# Selecting a crystal from crystals of space group Pc by its shear modulus

Goal: one of 10 crystals of space group Pc with a shear modulus of 82.84 GPa, within 3.00 GPa. Candidates are calculated singly with SevenNet-0 in SevenNet 0.13.0.

I list below the known volume per atom of the candidates, as obtained in earlier calculations.

```
candidate     volume per atom (Å³)
In4Sb2AsP                    32.17
SnSiO4                       18.52
Li2MgSnSe2S2                 24.60
AlGaCu2O4                    11.90
Li2MgSnSe4                   26.47
HfCd2SiN4                    14.07
Li2MgSnSe3S                  25.54
AlGaAg2O4                    13.68
HfGeO4                       10.73
Al3InO6                       9.43
```

In earlier results for crystals of space group Pc, the shear modulus mostly went down when the volume per atom went up. This guides the search.

The search begins with Li2MgSnSe3S. Its shear modulus is 11.91 GPa. Below the target. A crystal with a smaller volume per atom comes next, Al3InO6 with 9.43 Å³, giving 98.31 GPa. Linear estimate from the last two runs: a volume per atom of about 12.31 Å³. Of those left, AlGaCu2O4 (11.90 Å³) is nearest and gives 29.24 GPa. A linear estimate from the last two results gives a volume per atom of roughly 9.98 Å³. The closest remaining candidate is HfGeO4 (10.73 Å³), which yields 81.09 GPa. This crystal meets the target, and I end the search.